# Volume per atom of TiO2 (Pbca) as a function of biaxial strain in the (100) plane

This section searches for the biaxial strain in the (100) plane that gives TiO2 (Pbca) a volume per atom of 10.80 Å³, with a tolerance of 0.03 Å³. All runs use PBE, as implemented in the unnamed code. The available settings are limited to -1.5, 0, +1.5 and +3 %.

A first calculation at 0 % gives 10.98 Å³. It is known that stretching a crystal usually gives it more volume. With the value so far too high, the search moves to -1.5 %, which yields 10.81 Å³. The result lies within the tolerance, so the search stops here.